# A survey of crystals that contain phosphorus for a target density

Which of 10 crystals that contain phosphorus attains a density of 2.97 g/cm³, within a tolerance of 0.07 g/cm³? Candidates are calculated in turn, at the PW91 level in GPAW.

For each candidate, the mean atomic mass is available beforehand, as shown below.

| candidate | structure | mean atomic mass (u) |
|---|---|---|
| BP | wurtzite | 20.9 |
| BP | zinc blende | 20.9 |
| AlInAsP | Pmm2 | 61.9 |
| Al2GaInP4 | P3m1 | 45.3 |
| Ga3As2P | I-4m2 | 65.0 |
| Al4As3P | Amm2 | 45.5 |
| Ga5InSb2AsP3 | Pm | 72.9 |
| Al2In2As3P | Amm2 | 67.4 |
| GaP | R-3m | 50.3 |
| GaP | WC type | 50.3 |

In earlier results for crystals that contain phosphorus, the mean atomic masses and densities have mostly risen together, a higher mean atomic mass usually meaning a higher density. The selection follows this pattern.

1. The calculation for Ga5InSb2AsP3, the first candidate, yields 4.81 g/cm³.
2. As the result exceeds the target, the next candidate should have a lower mean atomic mass. BP (wurtzite), with 20.9 u, yields 2.95 g/cm³.

As the value lies within the tolerance of the target, this crystal is the one sought, found after two runs.